Target volume per atom for LaH2 (fluorite): search over the biaxial strain in the (001) plane

Sought is the biaxial strain in the (001) plane at which LaH2 (fluorite) has a volume per atom of 15.125 Å³ (within 0.010 Å³). Calculations with PBE in Quantum ESPRESSO are used for this. Only the settings -1.5, -1, -0.5 and 0 % can be used for the runs.

At -1.5 %, a value of 14.915 Å³ is found in the first run. Because stretching a crystal usually gives it more volume, a value that is too low indicates on which side the next setting should lie. The setting -0.5 % was taken and yielded 15.058 Å³. From a straight line through the last two results, the target is expected near -0.03 %. The run is made at 0 % and gives 15.129 Å³. This result is accepted, as it falls within the tolerance of the target. The search required three runs.